I sought the strain along [001] under uniaxial stress at which the density of ZrO2 (I4_1/amd) comes to 4.742 g/cm³ with a tolerance of 0.006 g/cm³, running rigid-ion Morse calculations in LAMMPS at several settings. Calculations are available only at the following settings: -1.5, 0, +1.5 and +3 %.

At 0 %, the starting point, the result is 4.787 g/cm³. The search has so far produced a value that is too high. As stretching a crystal usually lowers its density, the setting to try next is +1.5 %. Its result is 4.745 g/cm³. This meets the target of 4.742 g/cm³ within the tolerance, which concludes the search.